# Search over biaxial strain in the (001) plane for a target band gap of HfO2 (P2_1/c)

Calculations with GPAW 26.7.0 at the PBEsol level are used to find the biaxial strain in the (001) plane at which HfO2 (P2_1/c) has a band gap of 3.903 eV ± 0.006 eV. The permitted settings are -2.4, -1.2, 0, +1.2 and +2.4 %. No other values can be requested.

Run 1: 0 %, result 3.954 eV. Above target, direction unknown. Next run at +1.2 %: 3.932 eV.

From the last two points, a straight line predicts the target at about +2.8 %. Running at +2.4 %, the nearest available value, gives 3.905 eV. This value meets the target within the tolerance, and the search is finished after three runs.